Search over 12 crystals with the cubic perovskite structure for a mean nearest-neighbour distance of 2.2223 Å, within 0.0500 Å. Method: MACE-MPA-0+D3(BJ). Program: MACE. One candidate per run. For every candidate, the mean atomic mass is already known. It is listed below.

| candidate | mean atomic mass (u) |
|---|---|
| TaAgO3 | 67.36 |
| NaTaO3 | 50.39 |
| CsPbBr3 | 115.96 |
| CsCaF3 | 46.00 |
| SrSnO3 | 50.87 |
| BaTiO3 | 46.64 |
| CsPbI3 | 144.16 |
| LiNbO3 | 29.57 |
| GaBiO3 | 65.34 |
| TlPbI3 | 158.46 |
| AlBiO3 | 56.79 |
| CsPbCl3 | 89.29 |

The choice follows a trend seen in earlier results for crystals with the cubic perovskite structure. There, a higher mean atomic mass mostly means a larger mean nearest-neighbour distance.

Run 1 is BaTiO3. Its mean nearest-neighbour distance comes out as 2.1691 Å. Below the target. A higher mean atomic mass is needed, so SrSnO3 comes next, with 50.87 u. Its result is 2.2108 Å. SrSnO3 meets the target with 2.2108 Å. The search took two runs.